Calculations with HSE03 in the unnamed plane-wave code determine the share of Ag replaced by In at which the volume per atom of Ag (hcp) comes to 17.5 Å³, within 0.5 Å³. The available settings are limited to 0, 37.5, 50, 87.5 and 100 %.

The run at 87.5 % comes first and gives 25.7 Å³. The value is above the target. To find the direction, a second run is made at 37.5 %, giving 19.6 Å³.

Still short of the target after a step in the right direction, the search moves on to 0 %: 17.8 Å³. This lies within the tolerance of the target, so the search ends.